Search among 13 crystals of space group Pm-3m for a minimum direct gap of 1.574 eV, within 0.090 eV. Method: PBE in FLEUR, one candidate per run. Structures: relaxed with PBEsol prior to these calculations.

For each candidate the mean atomic mass is known in advance:

```
candidate  mean atomic mass (u)
Mg3H3N                    12.85
Mg3BiH3                   40.70
Mg3PCl3                   30.03
Pb4SeS3                  125.49
Ca3PCl3                   36.79
Ca3BiN                    68.64
Sc3InN4                   38.21
Sr3GeSe4                  81.42
Ca3SbAs                   63.38
K3TeF                     52.78
Ba3SrTe4                 126.25
Ca3GeSe4                  63.59
GaAl3N4                   25.84
```

Among crystals of space group Pm-3m, a higher mean atomic mass mostly goes with a smaller minimum direct gap, according to earlier results. The search uses this.

Starting with GaAl3N4, the calculation gives 2.042 eV. Too high. Next is Mg3BiH3, with the higher mean atomic mass of 40.70 u, giving 1.485 eV. This crystal is the one sought. Search complete.